Here the task is to find, among 14 crystals that contain gallium, a crystal with a volume per atom of 26.921 Å³, within 0.800 Å³. The volume per atom is calculated in SIESTA 5.4.2 with AM05, candidate by candidate. For all candidates, the mean atomic mass is known beforehand. It is listed below.

| candidate | structure | mean atomic mass (u) |
|---|---|---|
| GaBi | zinc blende | 139.35 |
| AlGa5N6 | P3m1 | 38.30 |
| GaAlP2 | P-4m2 | 39.66 |
| GaIn2Sb3 | P3m1 | 110.77 |
| GaIn5Sb3As3 | Cm | 102.82 |
| Al5GaSb2As4 | P1 | 62.32 |
| LuGaO3 | R3c | 58.54 |
| GaNi5P | P4/mmm | 56.31 |
| AlGaIn4N6 | P3 | 53.34 |
| Ga3InAsP3 | P3m1 | 61.48 |
| Ga3Sb2As | I-4m2 | 87.94 |
| GaRh5P | P4/mmm | 87.89 |
| NbGaO4 | I-4m2 | 37.77 |
| GaInSb2 | P-4m2 | 107.02 |

Among crystals that contain gallium, a higher mean atomic mass has mostly gone together with a larger volume per atom in earlier results, and the choice of candidates follows this trend.

First, GaIn2Sb3 is calculated. Its volume per atom comes out as 33.383 Å³.

The value exceeds the target, so the search moves to a lower mean atomic mass, taking GaRh5P (87.89 u). Its result is 13.809 Å³.

The last two results, joined by a straight line, point to a mean atomic mass of about 103.22 u. The next candidate is GaIn5Sb3As3, whose mean atomic mass of 102.82 u comes closest, and it gives 31.026 Å³.

To bring the value down, a crystal with a lower mean atomic mass is needed. Ga3Sb2As, with 87.94 u, gives 27.173 Å³.

With this result the search is complete after four runs, and this crystal is the one sought.